### Screening magnesium vacancies by defect formation energy

We search 12 magnesium vacancies for a defect formation energy of 8.32 eV, within 0.30 eV, using PET-OMat-S calculations in UPET, one candidate after another. The table below lists the outward shift of the neighbours of every candidate, taken from earlier calculations.

```
candidate,crystal structure,defect,mean outward shift of neighbours (Å)
MgCl2,P4_2/mnm,"Mg vacancy, −1% biaxial strain in the (001) plane, cell of 23 atoms",0.074
MgZnO2,P3m1,"Mg vacancy (site 1 of 3), cell of 35 atoms",0.305
Sr3Mg3N4,P2/m,"Mg vacancy (10-fold site), cell of 29 atoms",0.299
MgCdSn2O6,R3,"Mg vacancy, cell of 39 atoms",0.132
MgGeN2,Pna2_1,"Mg vacancy, cell of 31 atoms",0.163
MgAl2S4,spinel,"Mg vacancy, cell of 27 atoms",0.040
MgZnCd2S4,P3m1,"Mg vacancy, cell of 31 atoms",0.062
Y2Mg,R32,"Mg vacancy, cell of 23 atoms",0.018
Mg3Cu2As2Te,P4/mmm,"Mg vacancy (6-fold site), cell of 31 atoms",0.035
Mg4ZnS5,C2/m,"Mg vacancy (site 1 of 2), cell of 29 atoms",0.077
Mg3ZnO4,Pm-3m,"Mg vacancy, cell of 31 atoms",0.118
MgCu2O4,I4_1/a,"Mg vacancy, cell of 27 atoms",0.150
```

Among magnesium vacancies, earlier results show that a larger outward shift of the neighbours mostly goes with a higher defect formation energy. We use this to choose the next candidate.

As a first candidate, the Mg vacancy in Mg3ZnO4 gives 7.38 eV. Too low. A larger outward shift of the neighbours is needed, so the Mg vacancy in MgGeN2 (0.163 Å) is next, giving 6.26 eV. For the Mg vacancy in MgGeN2, the value moved the wrong way. The outward shift of the neighbours alone does not decide the outcome, so we keep going. Since the result is too low, we pick a crystal with a larger outward shift of the neighbours, namely the Mg vacancy in Sr3Mg3N4 (0.299 Å), and get 3.26 eV. Contrary to the rule of thumb, the result for the Mg vacancy in Sr3Mg3N4 lies further from the target, which shows that outward shift of the neighbours is not all that matters. We carry on. With the value below the target, the Mg vacancy in MgZnO2 is chosen for its larger outward shift of the neighbours of 0.305 Å. It yields 8.03 eV. The search among the candidates therefore ends with this crystal, whose result lies within the tolerance.